### Crystals that contain cobalt and the search for a wanted net spin moment per atom

The task is to find, among 13 crystals that contain cobalt, a crystal with a net spin moment per atom of 1.0 μB within 0.1 μB. We use LDA in GPAW 26.7.0 and treat the candidates one by one. A relaxation with PBE precedes these calculations and fixes the crystal structures. Previous calculations provide the density of states near the Fermi level of all candidates, and the following table summarizes them.

```
candidate,structure,DOS within 0.2 eV of the Fermi level (states/eV per atom)
FeCoNi,I4mm,1.22
NbCo6Mo,P-6m2,1.04
MnCoPt,P3m1,1.52
CoRu,Cmmm,1.80
CoCu4Ag,Cm,0.98
FeCo2NiB4,Pm,0.34
CoNiB2,P4/mmm,0.61
FeCoNi,P2/m,0.90
TiCoCuRu,P4mm,1.16
Fe2CoNi3Pd2,Pmm2,0.79
Co4N,Pm-3m,1.42
CoCu,WC type,1.15
Al2CoPt,P4/mmm,0.49
```

For crystals that contain cobalt, previous results indicate that density of states near the Fermi level and net spin moment per atom mostly rise together, so that a higher density of states near the Fermi level points to a larger net spin moment per atom. This serves as a guide in the search.

For CoNiB2, our first candidate, the calculation yields 0.1 μB. Too low a value calls for a higher density of states near the Fermi level. With 1.16 states/eV per atom, TiCoCuRu fits, and its calculation yields 0.2 μB. The value lies below the target. We therefore choose CoRu, with a higher density of states near the Fermi level of 1.80 states/eV per atom, and obtain 1.1 μB. This crystal matches the target 1.0 μB and ends the search after three runs.